Which of 14 crystals that contain nitrogen has a maximum zone-centre phonon frequency without LO shift of 475 cm⁻¹, within 6 cm⁻¹? I calculate the maximum zone-centre phonon frequency without LO shift with PET-OMat-S in UPET, one candidate at a time. The table below lists the mean atomic mass of each candidate, which is already known.

```
candidate         mean atomic mass (u)
Sn3N4 (I-43d)                     58.9
AlGaIn2AsN3 (Cm)                  55.4
TiNb2N3 (P4/mmm)                  45.9
ScIn2N3 (Immm)                    52.8
Y6ScInN8 (P2/m)                   50.3
AlIn6As5N2 (Cm)                   79.9
YHfN2 (P4/mmm)                    73.9
ZrWSiN (R3m)                      79.3
TaRu3N4 (P-3m1)                   67.5
In4SbP2N (Pmm2)                   82.1
Mg2VBiN4 (I-4m2)                  45.6
Zr6TiN7 (R-3m)                    49.5
In4SbPN2 (Cm)                     80.0
ZrHf2TiN4 (P2/m)                  69.0
```

In earlier results for crystals that contain nitrogen, the maximum zone-centre phonon frequency without LO shift mostly went down when the mean atomic mass went up. This guides the search.

The search begins with TaRu3N4. Its maximum zone-centre phonon frequency without LO shift is 549 cm⁻¹.

The result is above the target. Next is In4SbP2N, with a higher mean atomic mass of 82.1 u, which gives 452 cm⁻¹.

A straight line through the last two results puts the target at a mean atomic mass of about 78.6 u. Of the candidates left, ZrWSiN comes nearest, with 79.3 u, and it gives 501 cm⁻¹.

Drawing a straight line through the last two points, I expect the target near a mean atomic mass of 80.8 u. I take In4SbPN2, at 80.0 u the nearest one left, and get 472 cm⁻¹.

The result lies within the tolerance, so this crystal is the one sought.